Density among crystals of two elements

Target: a density of 9.253 g/cm³, within 0.400 g/cm³. Candidates: 11 crystals of two elements. Method: PBEsol in CP2K, one calculation at a time.

The mean atomic mass of each candidate is already known:

```
candidate            mean atomic mass (u)
MnPd (CsCl type)                       81
LaAl2 (cubic Laves)                    64
Ge7C (P-43m)                           65
BiSb (P4/mmm)                         165
CdS2 (Pa-3)                            59
PtRh (R-3m)                           149
TaMo (I4_1/amd)                       138
Pt2Si (I4/mmm)                        139
Si3Sn7 (R3m)                           92
WC (WC type)                           98
PtSb (NiAs type)                      158
```

Among crystals of two elements, earlier results link the two properties. When the mean atomic mass is higher, the density is mostly higher. The choice follows this. The search begins with WC, whose density is 15.813 g/cm³. The last result is too high. So a crystal with a lower mean atomic mass is next: CdS2, with 59 u. It gives 4.695 g/cm³. By a linear estimate the target lies at a mean atomic mass near 75 u. Among those left, MnPd is closest (81 u). Its result: 9.169 g/cm³. This crystal matches the target 9.253 g/cm³. The search stops after three runs.